Calculations with PBE in the unnamed plane-wave code are used to locate the strain along a shortest lattice vector under uniaxial stress at which the mean nearest-neighbour distance of AlN (single layer) equals 1.8084 Å to within 0.0004 Å. Runs are available only at -1.6, -0.8, 0, +0.8 and +1.6 %.

At 0 %, the starting point, the result is 1.8054 Å. The current value is too low, and stretching a crystal usually moves its atoms apart. This points to +1.6 % as the next setting. It gives 1.8093 Å.

The target falls between 0 % and +1.6 %. A run at +0.8 % gives 1.8074 Å. Between the adjacent settings +0.8 % and +1.6 % the result crosses 1.8084 Å, yet neither run is within the tolerance. Of the two, +1.6 % is closer, giving 1.8093 Å. A linear estimate puts the crossing at about +1.22 %.